The aim is to find the share of In replaced by Ga at which the formation energy of ScInN2 (P3m1) reaches -1.0517 eV/atom, within 0.0100 eV/atom. Calculations with PBEsol in VASP answer this. Only the settings 0, 33.3, 66.7 and 100 % were available for the runs.

At 100 %, the calculation yields -1.1479 eV/atom.

Since the first setting lies at one end of the range, a result that is too low leaves only one side open. The search moves to 66.7 %. This run gives -1.0514 eV/atom.

The result is within the tolerance. No further runs are needed.

An interpolation between the runs places an exact value of -1.0517 eV/atom near 66.8 %.